Among 13 crystals that contain potassium, which one reaches a minimum direct gap of 4.06 eV, within 0.10 eV? Calculations with r2SCAN in VASP go through them one at a time. From previous calculations, the formation energy of every candidate is known. The table lists them.

```
candidate             formation energy (eV/atom)
Cs2K3AgTeO2 (P-4m2)                        -1.12
K4CdAsP (R3m)                              -0.51
KAgI2 (P-3m1)                              -1.06
KNaI2 (R-3m)                               -1.70
KMgBiH6 (P3m1)                              0.09
K2La2Si3O10 (I4/mmm)                       -2.97
K2As4S7 (C2/c)                             -0.54
KLaSn2O6 (Fm-3m)                           -2.32
KSnAs (P6_3mc)                             -0.50
KYBr2Cl2 (R3m)                             -2.30
K6ZnSe4 (P6_3mc)                           -1.28
K2PbBr6 (P4/mnc)                           -1.34
KBe2BCl2O3 (R32)                           -2.57
```

For crystals that contain potassium, earlier data suggest the formation energy and the minimum direct gap mostly move in opposite directions: a higher formation energy usually means a smaller minimum direct gap. This steers the search.

1. The search opens with K2As4S7, and the result is 2.16 eV.
2. The result is below the target. Moving to a lower formation energy, we try K2PbBr6 (-1.34 eV/atom), which gives 0.95 eV.
3. The result for K2PbBr6 moved away from the target, against the rule of thumb, so formation energy is not all that counts. The search goes on. Since the value falls short, we turn to K2La2Si3O10, with a lower formation energy of -2.97 eV/atom. The result is 4.10 eV.

This crystal meets the target, so the search is done.